Using Quantum ESPRESSO 7.5 with PBE, a series of runs is made to locate the share of Ga replaced by Al at which the band gap of GaPO4 (P3_121) matches 4.44 eV to within 0.06 eV. Only the settings 0, 33.3, 66.7 and 100 % are available for these runs.

Run one is made at 100 % and gives 5.64 eV. The first run was made at one end of the range of settings, and its value came out too high. Only settings on one side of it therefore remain, so 33.3 % was run next, giving 4.69 eV. Still short of the target, though heading the right way, so the next run goes on to 0 %. The result is 4.45 eV. With this the target of 4.44 eV is met to within tolerance, and no further runs are needed.